The task is to find, among 13 films that contain sulfur, a crystal with an ionisation energy of 6.5 eV. The tolerance is 0.1 eV. The calculations use HSE06 in VASP, one candidate at a time. Before these calculations, the structures were relaxed with another method. That method was PBEsol. For each candidate, earlier calculations provide the band gap. The table collects these values.

| candidate | crystal structure | film | band gap (eV) |
|---|---|---|---|
| MgSnCS(11-20) | R3m | 3.8 Å | 1.631 |
| TiSnS4(110) | Imma | 5.0 Å | 1.601 |
| Zn2SeS(11-20) | R3m | 7.8 Å | 3.347 |
| Mg2SnS3(010) | Immm | 5.5 Å | 2.760 |
| PbS(11-20) | NiAs type | 8.1 Å | 1.457 |
| AgBiS2(11-20) | R-3m | 4.1 Å | 3.022 |
| AlAgS2(110) | I-42d | 4.0 Å | 3.789 |
| CdHgTeS(11-20) | P3m1 | 6.6 Å | 2.156 |
| GePbSeS(100) | Pmn2_1 | 8.1 Å | 1.429 |
| NaBiS2(11-20) | R-3m | 8.1 Å | 2.541 |
| GeS2(110) | I-42d | 5.9 Å | 3.058 |
| Pb2SeS(100) | P4/nmm | 6.4 Å | 0.952 |
| GeSnTeS(11-20) | R3m | 8.2 Å | 1.103 |

Earlier results for films that contain sulfur show a pattern. Those with a larger band gap mostly have a higher ionisation energy. This guides our choice among them. We start with NaBiS2(11-20). The calculation gives 5.2 eV. Since the result is too low, the next candidate has a larger band gap. It is AlAgS2(110), whose band gap is 3.789 eV. The calculation gives 7.0 eV. Drawing a straight line through the two latest results gives a band gap of about 3.442 eV. The nearest candidate left is Zn2SeS(11-20), with a band gap of 3.347 eV. Its result is 6.5 eV. This is within the tolerance of the target. This crystal is the one we were looking for.